A product of resistivity and mean free path of 8.5 ×10⁻¹⁶ Ω m², within 0.3 ×10⁻¹⁶ Ω m², is the target of this search among 9 crystals of two elements. For each candidate, the product of resistivity and mean free path is obtained from a separate PBE+D3(BJ) calculation in VASP. Earlier calculations provide the volume per atom for each candidate. These values are collected below.

```
candidate  structure  volume per atom (Å³)
LuAu       CsCl type                 21.28
NbS2       CdI2 type                 18.22
NbSe2            R3m                 20.95
GaAg         WC type                 16.76
LiAg       CsCl type                 14.61
LiLu       CsCl type                 22.69
AlCu          P4/mmm                 12.87
TaS2            R-3m                 18.76
InBi          P4/nmm                 29.49
```

Candidates are selected using a trend found in earlier results for crystals of two elements: those with a larger volume per atom mostly have a larger product of resistivity and mean free path.

For NbSe2, the first candidate, the calculated product of resistivity and mean free path is 15.9 ×10⁻¹⁶ Ω m². This result is above the target, so a crystal with a smaller volume per atom is taken next: LiAg, whose volume per atom is 14.61 Å³. It gives 9.0 ×10⁻¹⁶ Ω m². A linear estimate from the last two results places the target near a volume per atom of 14.15 Å³. The closest remaining candidate is AlCu, at 12.87 Å³, which yields 8.3 ×10⁻¹⁶ Ω m². Since 8.3 ×10⁻¹⁶ Ω m², obtained for AlCu, is within the accepted tolerance, AlCu is taken as the result of the search.